## Searching among point defects in crystals that contain silicon for a set value of maximum gap near the Fermi level

This search covers 9 point defects in crystals that contain silicon. The target is a maximum gap near the Fermi level of 2.7 eV, within 0.1 eV. PBE calculations in VASP are run for one candidate at a time.

The candidates and their distances to the site's neighbours, known from earlier calculations, are shown in the table below.

```
candidate   crystal structure                                                               defect  mean distance to neighbours (Å)
Y3SiBrN4                P-43m                                           Sc-doped, cell of 36 atoms                            2.417
Si9Ge                     R3m                                           As-doped, cell of 30 atoms                            2.454
Si7Ge                   P-4m2     B-doped, −3% biaxial strain in the (001) plane, cell of 32 atoms                            2.071
Y2Si2O7                  C2/m                                                               25% Ga                            1.841
Si2N2O                 Cmc2_1                                           Se-doped, cell of 30 atoms                            2.346
Ti2Pt2SiGe                R3m  V-doped, −0.8% biaxial strain in the (0001) plane, cell of 24 atoms                            2.797
Si3SnO8                  Immm                                           Ga-doped, cell of 48 atoms                            1.977
Si3Ge                   P-4m2                                           As-doped, cell of 32 atoms                            2.455
SiSnC2                    R3m                                           Pb-doped, cell of 28 atoms                            2.305
```

Within point defects in crystals that contain silicon, the distances to the site's neighbours and maximum gaps near the Fermi level from earlier results mostly move in opposite directions. A larger distance to the site's neighbours thus points to a smaller maximum gap near the Fermi level. This guides which candidate is tried next. We start with B-doped Si7Ge. The calculation gives 0.3 eV. This is too low. A crystal with a smaller distance to the site's neighbours is next: Y2Si2O7 with 25% Ga, with 1.841 Å. It gives 4.6 eV. From a linear estimate through the last two points, the target lies at a distance to the site's neighbours of about 1.943 Å. Ga-doped Si3SnO8, at 1.977 Å, comes closest and returns 3.1 eV. The search does not find the wanted crystal. Its distance to the site's neighbours is expected between 1.977 Å and 2.071 Å, according to the results and the guiding rule. No untried candidate has a distance to the site's neighbours in that interval. The best result so far belongs to Ga-doped Si3SnO8, with 3.1 eV. This conclusion rests on three runs in total.